# Which of the crystals that contain sulfur has the density we are after?

Which of 11 crystals that contain sulfur has a density of 4.37 g/cm³, within 0.10 g/cm³? We calculate the density with LDA in CP2K 2026.2, one candidate at a time. The table below lists the mean atomic mass of each candidate, which is already known.

| candidate | structure | mean atomic mass (u) |
|---|---|---|
| ZrHgS3 | R-3c | 77.60 |
| Mo4Se5S3 | Cm | 72.90 |
| CdZnS2 | P3m1 | 60.48 |
| Ga2Tl2Se3S | P3m1 | 102.15 |
| MgZn3S4 | P3m1 | 43.59 |
| Al2Ge2Se2S3 | P3m1 | 50.37 |
| Al4Se3S | P3m1 | 47.11 |
| Cd8Te2Se3S3 | P4mm | 92.97 |
| SnPb3Te3S | P4/mmm | 144.40 |
| ZnPbSeS | P4/mmm | 95.90 |
| In8Se7S | Pm | 93.96 |

Earlier results tell us something useful here: among crystals that contain sulfur, the density is mostly higher when the mean atomic mass is higher. The choice of candidates follows this trend.

1. Starting with Ga2Tl2Se3S, we get a density of 6.62 g/cm³.
2. Too high. Next is CdZnS2, whose mean atomic mass is lower, at 60.48 u. Its result is 4.69 g/cm³.
3. A linear estimate gives a mean atomic mass of about 53.57 u for the target. The nearest remaining candidate is Al2Ge2Se2S3 (50.37 u), which gives 4.35 g/cm³.

That meets the target of 4.37 g/cm³ within the tolerance, so this is the crystal we wanted.